### The effective electron mass of crystals of two elements and the search for a target value

Which of 13 crystals of two elements has an effective electron mass of 0.590 mₑ, within 0.020 mₑ? To answer this, candidates are calculated one after another with PW91 in FLEUR. Before these calculations, the structures were relaxed with a different method, PBEsol.

For each candidate, the band gap was already available from earlier calculations:

```
candidate           band gap (eV)
InP (zinc blende)            0.61
CsBr (rock salt)             4.50
CdSe (zinc blende)           0.56
CdTe (zinc blende)           0.70
SrS (rock salt)              2.43
GaP (wurtzite)               1.37
SnC (P6_3mc)                 0.88
AlP (zinc blende)            1.60
CuI (wurtzite)               1.31
BeO (wurtzite)               7.67
CsF (rock salt)              5.63
YF3 (ReO3 type)              7.36
BeTe (zinc blende)           1.98
```

The choice was guided by earlier results for crystals of two elements, among which those with a larger band gap mostly also have a larger effective electron mass.

For the first candidate, CdTe, the result is 0.059 mₑ. Too low, so a crystal with a larger band gap is tried: BeO, at 7.67 eV, which gives 0.596 mₑ. This crystal meets the target within the tolerance, which ended the search after two runs.